Runs in VASP 6.6.1 with AM05 are used to find the pressure at which the lattice parameter c of NbMnP2 (P-3m1) comes to 6.0109 Å, to within 0.0007 Å. The choice is restricted to 0, 1.5, 3 and 4.5 GPa.

The first run, at 1.5 GPa, gives 6.0200 Å.

The value so far is too high. Since pressure usually shortens the lattice parameters, the next setting is 3 GPa, on the side this points to. It gives 6.0153 Å.

Drawing a straight line through the last two results puts the target near 4.4 GPa. At 4.5 GPa, the nearest available, the value is 6.0109 Å.

This lies close enough to the target of 6.0109 Å, and the search stops after three runs.